I wanted the pressure at which ScTaO4 (P-4m2) has a minimum direct gap of 4.50 eV, to within 0.01 eV. To find it, I ran mBJ in VASP. All structures come from an earlier relaxation with PBEsol. I have 0, 3, 6 and 9 GPa to choose from when setting up runs, and nothing in between.

I started at 0 GPa, which gives 4.36 eV. Since the starting setting was already an extreme one and the result was too low, I could only move in one direction. The next run, with 3 GPa, gives 4.41 eV. A straight line through the last two runs reaches the target at about 8.4 GPa. The nearest setting available is 9 GPa, which gives 4.50 eV. The target of 4.50 eV is met within the tolerance, and the search stops.

Here are all the runs described above, in the order I made them.

| pressure (GPa) | minimum direct gap (eV) |
|---|---|
| 0 | 4.36 |
| 3 | 4.41 |
| 9 | 4.50 |